We look for the pressure at which LiScAg2Cl6 (Fm-3m) has an effective hole mass of 1.313 mₑ. A difference of 0.010 mₑ is allowed. The runs use PBE in CP2K. The structures used here come from an earlier relaxation with r2SCAN. The available settings are 0, 1.5, 3, 4.5 and 6 GPa. Runs at any other setting are not possible.

Our first calculation is at 0 GPa. It yields 1.386 mₑ. The first run already sat at an end of the range and came out too high. So the search can only move in one direction. We try 1.5 GPa next. It gives 1.316 mₑ. That is within the tolerance, so the search stops here.